**Finding a target band gap within films that contain nitrogen**

Among 11 films that contain nitrogen, I search for a band gap of 2.836 eV within 0.100 eV, using PBEsol in GPAW for one candidate after another.

For each candidate, the mean nearest-neighbour distance is available from earlier calculations:

| candidate | crystal structure | film | mean nearest-neighbour distance (Å) |
|---|---|---|---|
| ZnCdNCl(11-20) | R3m | 5.2 Å | 2.059 |
| ZrN(001) | rock salt | 13.7 Å | 2.220 |
| ZnSiN2(11-20) | R3m | 6.1 Å | 1.753 |
| TaNO(010) | P2_1/c | 10.1 Å | 1.983 |
| TaNbN(11-20) | P3m1 | 7.7 Å | 2.084 |
| YN(001) | rock salt | 7.3 Å | 2.347 |
| Ca3BN3(110) | P4/mmm | 10.0 Å | 1.882 |
| TiAl2N3(010) | Pmmn | 6.1 Å | 2.010 |
| AlBN2(11-20) | R3m | 8.5 Å | 1.595 |
| LuCuIN(11-20) | P3m1 | 5.6 Å | 2.099 |
| NaNO2(100) | Imm2 | 3.5 Å | 1.518 |

I chose candidates with this in mind: among films that contain nitrogen, earlier results show that the band gap is mostly smaller where the mean nearest-neighbour distance is larger. I start with LuCuIN(11-20), whose band gap comes out at 1.024 eV. To bring the value up, I pick NaNO2(100), with a smaller mean nearest-neighbour distance (1.518 Å), and get 2.841 eV. NaNO2(100) gives 2.841 eV and so meets the target of 2.836 eV, after two runs in all.